# Identifying a crystal with a specified minimum direct gap among crystals that contain zirconium

This section reports on a search among 11 crystals that contain zirconium for one with a minimum direct gap of 2.629 eV, with a tolerance of 0.100 eV. Each candidate is calculated in turn with LDA in SIESTA 5.4.2.

The table below records the formation energy of the candidates, taken from earlier calculations.

| candidate | structure | formation energy (eV/atom) |
|---|---|---|
| ZrHf3Se3S5 | Pm | -1.694 |
| BaZr2PbO6 | P4/mmm | -3.310 |
| BaZr2PbO6 | Pmm2 | -3.420 |
| ZrO2 | P2_1/c | -3.950 |
| ZrPbCO | P3m1 | -0.661 |
| Zr3GeO8 | Amm2 | -3.418 |
| Cs2ZrI5Br | I4mm | -1.989 |
| ZrTiI2N2 | Pmm2 | -1.946 |
| ZrCoBi | half-Heusler | -0.483 |
| LiZr2BiO6 | C2/m | -2.859 |
| ZrSnPb2O6 | P4/mmm | -2.232 |

Within crystals that contain zirconium, earlier results suggest that the minimum direct gap is mostly smaller where the formation energy is higher. The candidates are chosen with this in mind. The first candidate is ZrHf3Se3S5, whose minimum direct gap comes out as 0.279 eV. Since the value falls short of the target, the next candidate was chosen with a lower formation energy. This is ZrO2, at -3.950 eV/atom, and the result was 3.586 eV. A straight line through the last two results places the target at a formation energy of about -3.297 eV/atom. Of the remaining candidates, BaZr2PbO6 (P4/mmm) comes nearest, at -3.310 eV/atom, and it gave 3.426 eV. Because the result is too high, a candidate with a higher formation energy followed, namely LiZr2BiO6 with -2.859 eV/atom. The calculated value is 2.595 eV. As this agrees with the target of 2.629 eV, the crystal in question is the one sought, found after four runs.